Control of the minimum optical phonon frequency of NbV (Cmmm) by way of the biaxial strain in the (010) plane

This search looks for the biaxial strain in the (010) plane at which the minimum optical phonon frequency of NbV (Cmmm) equals 141 cm⁻¹, with a tolerance of 1 cm⁻¹. The calculations are done with PBE in GPAW. No setting other than -2.4, -1.2, 0, +1.2 and +2.4 % is available for a run.

Starting at 0 %, the calculation returns 143 cm⁻¹.

The result lies above the target. To learn which way to move, a second run is made at -2.4 %. It gives 135 cm⁻¹.

The results at -2.4 % and 0 % bracket the target, so the next run is at -1.2 %, between them. It yields 138 cm⁻¹.

No available setting reaches the target of 141 cm⁻¹ within the tolerance. It lies between the results for the neighbouring settings -1.2 % and 0 %. The closer of these is 0 %, which gives 143 cm⁻¹. By linear interpolation, the target would be reached at about -0.5 %.

Below, the same runs appear in tabular form, earliest first.

| strain (%) | min. optical phonon at Γ (cm⁻¹) |
|---|---|
| 0 | 143 |
| -2.4 | 135 |
| -1.2 | 138 |